### Finding the strain along [001] under uniaxial stress that gives Sn (I4_1/amd) a chosen volume per atom

The strain along [001] under uniaxial stress is varied until the volume per atom of Sn (I4_1/amd) comes to 27.42 Å³, within 0.01 Å³. The runs use HSE06 in the unnamed code. A run can be set up at -1, -0.5, 0, +0.5 and +1 %, but not at any other setting.

At −1 %, the first value is 27.20 Å³. So far the result is too low. It is known that stretching a crystal usually gives it more volume. This points to −0.5 % as the next setting, which gives 27.28 Å³. By a linear estimate from the last two runs, the target lies at about +0.37 %. The next run uses the nearest setting, +0.5 %, and gives 27.41 Å³. That lies within the tolerance around the target of 27.42 Å³. The search stops here.

All runs are collected here in the order they were carried out.

| strain (%) | volume per atom (Å³) |
|---|---|
| −1 | 27.20 |
| −0.5 | 27.28 |
| 0.5 | 27.41 |